### EuGa2Se2S2 (Pm): the biaxial strain in the (001) plane required for a given density

For EuGa2Se2S2 (Pm), the biaxial strain in the (001) plane was sought at which the density equals 4.820 g/cm³, within 0.020 g/cm³. The answer was obtained from PBE calculations in VASP. The answer has to be looked for among -1.5, 0, +1.5 and +3 %, since runs are possible at these settings only.

The first run, at +1.5 %, gave 4.711 g/cm³. The run so far gave a value that is too low, and stretching a crystal usually lowers its density. This points towards -1.5 %, which was run next and gave 4.928 g/cm³. A straight line through the last two results gives about 0.0 % for the target. The nearest available setting is 0 %, which gave 4.819 g/cm³. The target of 4.820 g/cm³ is met within the tolerance, so no further runs were needed.

For reference, the runs are collected in the table below, in order of execution.

| strain (%) | density (g/cm³) |
|---|---|
| 1.5 | 4.711 |
| -1.5 | 4.928 |
| 0 | 4.819 |